Using VASP 6.6.1 with PBEsol, we calculate the mean nearest-neighbour distance of 11 crystals of space group Amm2 that contain selenium one by one until one comes to 2.5559 Å, within 0.0100 Å. The following table gives the known mean atomic mass for all candidates.

| candidate | mean atomic mass (u) |
|---|---|
| InAgSe2 | 95.16 |
| Cr2TeSe | 77.64 |
| In2Ag2Te3Se | 113.39 |
| HgSn2PbTe3Se | 138.37 |
| Ca2Zr2Te3Se3 | 88.23 |
| CdHgTeSe | 129.89 |
| GaInCd4Ag2Se8 | 92.61 |
| Sc3InSe2O4 | 47.16 |
| Na4Mg2SeS3 | 31.57 |
| CdPb3Te3Se | 149.47 |
| ZnCd3Se4 | 89.81 |

Earlier results for crystals of space group Amm2 that contain selenium show that those with a higher mean atomic mass mostly have a larger mean nearest-neighbour distance. This guides the choice of candidates.

First, ZnCd3Se4: the result is 2.5408 Å. This is too low, so the next candidate has a higher mean atomic mass: GaInCd4Ag2Se8, with 92.61 u. It gives 2.5530 Å. The result is close enough to 2.5559 Å, and this crystal completes the search.